The search covers 9 crystals that contain silicon, looking for an effective hole mass of 0.9 mₑ with a tolerance of 0.1 mₑ. Each candidate is calculated separately with GLLB-SC in GPAW. Before these calculations, the geometries were relaxed with r2SCAN. Earlier calculations give the minimum direct gap of each candidate, listed in the table below.

```
candidate	structure	minimum direct gap (eV)
Si2Ge2Sn	Cm	0.8
Si3SnO8	C2/m	6.1
HfSiC2	R3m	2.5
TaAlSiGeO8	I-4m2	6.6
Si4Ge5Sn	I-4	1.6
Si3Ge5Sn2	Imm2	0.6
Si10GeSn	Cm	1.2
Si14GeSn	P-42m	0.6
SiGe	wurtzite	0.9
```

Among crystals that contain silicon, a larger minimum direct gap mostly goes with a larger effective hole mass, according to earlier results. The search uses this trend to pick the next candidate.

1. The first candidate is Si2Ge2Sn, with an effective hole mass of 0.1 mₑ.
2. This is too low, so a crystal with a larger minimum direct gap is next: HfSiC2, with 2.5 eV. It gives 1.2 mₑ.
3. A straight line through the last two results puts the target at a minimum direct gap of about 2.0 eV. Of the remaining candidates, Si4Ge5Sn comes nearest with 1.6 eV and gives 0.1 mₑ.

The results so far, read with the rule that directed the search, narrow the minimum direct gap of the wanted crystal to the range from 1.6 eV to 2.5 eV. No candidate not yet computed falls within it, so the search ends here after three runs. The best approach to the target of 0.9 mₑ was 1.2 mₑ, obtained for HfSiC2.